## Tuning the lattice parameter c of Ru (hcp) by varying the share of Ru replaced by Ag

For Ru (hcp), find the share of Ru replaced by Ag that gives a lattice parameter c of 4.377 Å, within 0.002 Å. Method GFN1-xTB, program tblite. The settings are limited to 0, 2.78, 4.17 and 6.25 %.

Run 1, at 2.78 %, gives 4.370 Å. The value is below target. One run does not show which way to go, so 4.17 % is tried next, giving 4.377 Å. The target of 4.377 Å is met within tolerance, so the search stops here.